Using MACE-MPA-0 in MACE, we look for the biaxial strain in the (0001) plane that gives Hf5C2N3 (R-3m) an in-plane stress of -6.80 GPa, within 1.00 GPa. Only a discrete set of settings can be examined here, namely -2.4, -1.2, +1.2 and +2.4 %.

The search starts at +2.4 %, where the calculation gives 12.16 GPa. It helps here to recall that more stretching needs more tensile stress. The value obtained so far is too high, so the next run uses -1.2 %, on the side this indicates, and yields -6.98 GPa. The target of -6.80 GPa is thus met within the tolerance, and the search ends.